**Finding the share of Ta replaced by V that gives TaB (Cmcm) the wanted volume per atom**

The task here is to find the share of Ta replaced by V at which TaB (Cmcm) has a volume per atom of 9.451 Å³, allowing 0.100 Å³ either way. The calculations use PBEsol in VASP. For this question, I am limited to 0, 25, 50, 75 and 100 %.

I start with a run at 0 % and obtain 11.119 Å³. At the extreme setting I started from, the result was too high. With just one direction left open, 50 % is next, and it gives 10.062 Å³.

Fitting a straight line through the two latest runs, I estimate 79 %. At 75 %, the closest setting available, the value is 9.500 Å³. The result is close enough to the target, so I end the search after three runs.